This section searches 11 crystals of space group P-3m1 that contain oxygen for a crystal with a mean nearest-neighbour distance of 2.20 Å, allowing a deviation of 0.01 Å. Calculations with r2SCAN in the unnamed code are carried out for one candidate after another.

The mean atomic mass of each candidate is already known and is listed in the table below.

| candidate | mean atomic mass (u) |
|---|---|
| V4In2BO | 57.5 |
| Ba3ZrHf2O9 | 66.9 |
| Ba2CaZr3O9 | 48.8 |
| La2O3 | 65.2 |
| Sr3ZrSn2O9 | 49.0 |
| AlGaAg2O4 | 47.1 |
| CsScMo2O8 | 41.5 |
| Ba2CaHf3O9 | 66.3 |
| La2YAl3O9 | 39.4 |
| HfCdCu2O4 | 60.2 |
| Ba2CaTi3O9 | 40.2 |

For crystals of space group P-3m1 that contain oxygen, earlier results show a general trend: where the mean atomic mass is higher, the mean nearest-neighbour distance is mostly larger. This trend guides the choice.

The first calculation is made for CsScMo2O8 and yields 1.91 Å. This is too low, so the next candidate should have a higher mean atomic mass: V4In2BO, with 57.5 u. It gives 2.27 Å. Because the last result is too high, the search moves to a crystal with a lower mean atomic mass, namely Sr3ZrSn2O9 (49.0 u). The result is 2.20 Å. This crystal meets the target of 2.20 Å within the tolerance, and the search ends after three runs.